## Solution: tuning the volume per atom of WMoO6 (Pmm2) through the biaxial strain in the (001) plane

I want the biaxial strain in the (001) plane at which WMoO6 (Pmm2) has a volume per atom of 14.8 Å³, to within 0.1 Å³. To find it, I run PET-OMat-S calculations in UPET 0.3.1. Only the following settings can be computed: -2.4, -1.2, 0, +1.2 and +2.4 %.

At 0 % I obtain 14.3 Å³.

The result is too low. I know that stretching a crystal usually gives it more volume, so the next setting is +1.2 %. It gives 14.5 Å³.

I draw a straight line through the last two results. It meets the target near +3.0 %, so I run at +2.4 %, the closest setting, and get 14.8 Å³.

That is close enough to the target of 14.8 Å³, and I stop.